## Selecting a crystal from crystals that contain sodium by its formation energy

This search looks among 11 crystals that contain sodium for one whose formation energy equals -2.6694 eV/atom, within 0.1000 eV/atom. Candidates are calculated one after the other with SevenNet-0 in SevenNet 0.13.0.

The table below lists the volume per atom of each candidate, taken from earlier calculations.

| candidate | structure | volume per atom (Å³) |
|---|---|---|
| NaSbO3 | Pnma | 11.80 |
| Na2In | I4/mcm | 32.38 |
| NaTeH6O6F | R3 | 9.75 |
| NaSc2CuO4 | C2/m | 12.90 |
| NaLiAl2O4 | C222_1 | 11.94 |
| NaSc2AgO4 | C2/m | 12.45 |
| NaCrSe2 | R-3m | 21.09 |
| NaNbO3 | cubic perovskite | 12.88 |
| KNaBi8I2O12 | Immm | 26.13 |
| Na2PClO8 | P3 | 24.46 |
| Na2MnZnBi2 | P-4m2 | 26.52 |

Among crystals that contain sodium, a larger volume per atom has mostly gone with a higher formation energy in earlier results. This trend guides the choice of candidates.

The first candidate is KNaBi8I2O12, with a calculated formation energy of -1.0900 eV/atom. To bring the value down, the next candidate should have a smaller volume per atom. The choice is NaSc2CuO4, at 12.90 Å³, which gives -2.5621 eV/atom. From the last two points, a straight line predicts a volume per atom of roughly 11.94 Å³. The nearest remaining crystal is NaLiAl2O4, with 11.94 Å³. It yields -2.6758 eV/atom. That meets the target of -2.6694 eV/atom within the tolerance, and the search stops after three runs.